To find the share of Hf replaced by W at which YZrHf2 (Pmm2) has a lattice parameter a of 3.2675 Å (within 0.0010 Å), I did a series of SevenNet-l3i5 runs with SevenNet 0.13.0. I should mention that I'm limited to 0, 6.25, 12.5 and 25 %, and runs at any other setting aren't possible.

A first calculation at 25 % came out at 3.2225 Å. The first run used a setting at one end of the range, and its result was too low. That leaves only the settings on one side, so I tried 12.5 % next, which gave 3.2380 Å. That was the right direction but not far enough. Continuing to 6.25 % gave 3.2634 Å. The change was in the right direction, only too small. The next run, further on at 0 %, gave 3.2670 Å. That falls within the tolerance, so no further runs were needed.